## Selecting among crystals that contain lutetium by effective hole mass

Calculations with PBE in the unnamed plane-wave code are run on one candidate at a time to find which of 10 crystals that contain lutetium has an effective hole mass of 0.94 mₑ, within 0.10 mₑ. The table below shows the band gap of every candidate, as known from earlier calculations.

```
candidate   structure  band gap (eV)
LuAgSeS        I4_1md           0.75
LuYTa2O8           P2           4.19
LuScSi2O7          C2           4.64
Lu4Ti3O12         R-3           2.70
LaLu2BiO6       P-3m1           1.28
RbKLu2S4         C2/m           2.34
LaLuO3           R-3c           3.92
LaLuAl2O6       I-42m           3.88
LuScAl2O6      P2_1/c           3.02
Lu2Si3N4O3    P-42_1m           2.61
```

Among crystals that contain lutetium, earlier results indicate that a larger band gap mostly goes with a larger effective hole mass, so the search was steered by the band gap of each candidate.

The first candidate is LuScAl2O6, which gives 1.26 mₑ.

To bring the value down, the search turns to Lu4Ti3O12, which has a smaller band gap of 2.70 eV. Its result is 0.92 mₑ.

This crystal is the one that was looked for, and the search stopped here.